### Ca3P2O8 (R-3m): finding the share of Ca replaced by Mg that gives a wanted electronic permittivity

This entry tracks a search for the share of Ca replaced by Mg that brings the electronic permittivity of Ca3P2O8 (R-3m) to 3.02, within 0.01, using PBEsol calculations in VASP. Calculations are available only at the following settings: 0, 33.3, 66.7 and 100 %.

The first run, at 0 %, gives 3.28. The first run sat at one end of the available settings and its value came out too high. That leaves only the settings on one side, so the next run uses 33.3 %, which gives 3.23. The last step went the right way but not far enough, so the next run is at 100 %, further on. It gives 3.03. That is close enough to the target of 3.02, and the search ends.